Reaching a chosen minimum direct gap in Si3Ge3As2P4 (single layer) by adjusting the biaxial strain in its plane

The target is a minimum direct gap of 1.705 eV (within 0.010 eV) for Si3Ge3As2P4 (single layer). Calculations with PBEsol in GPAW 26.7.0 locate the required biaxial strain in its plane. We considered exclusively the values 0, +1, +2 and +4 %.

At +4 %, the initial calculation yields 1.509 eV. Here the first setting, taken from one end of the range, gave too low a result. Consequently, the search moves to +1 %, which gives 1.728 eV.

The target lies between the results at +1 % and +4 %, so +2 % is next. It gives 1.680 eV. For the target of 1.705 eV, the two neighbouring settings +1 % and +2 % give results on either side, both outside the tolerance. Closest among them is +1 %, with 1.728 eV. Drawing a straight line between the two results gives about +1.5 %.

In order of execution, the calculations discussed above are as follows.

```
strain (%),minimum direct gap (eV)
4,1.509
1,1.728
2,1.680
```